For SrZrFe4 (F-43m), the change in volume per atom is to be brought to -11.16 %, within 0.50 %, by choice of pressure. Each run is a calculation with MACE-MPA-0 in MACE 0.3.16. The set of settings for which results can be obtained is limited to 4, 8, 12 and 16 GPa.

First run: 12 GPa, result -9.84 %.

This is too high. One run does not show which way to go, so a second run is made at 8 GPa. It gives -7.05 %.

The last step went the wrong way, so the next run is at 16 GPa, on the other side. It gives -12.26 %.

Between 12 GPa and 16 GPa there is no further setting, and the target -11.16 % falls between their results. Neither is within the tolerance. The best available setting is 16 GPa, which gives -12.26 %. Interpolating linearly gives an estimate of about 14.2 GPa.

The table below collects every run described so far, in the sequence in which they were performed.

| pressure (GPa) | change in volume (%) |
|---|---|
| 12 | -9.84 |
| 8 | -7.05 |
| 16 | -12.26 |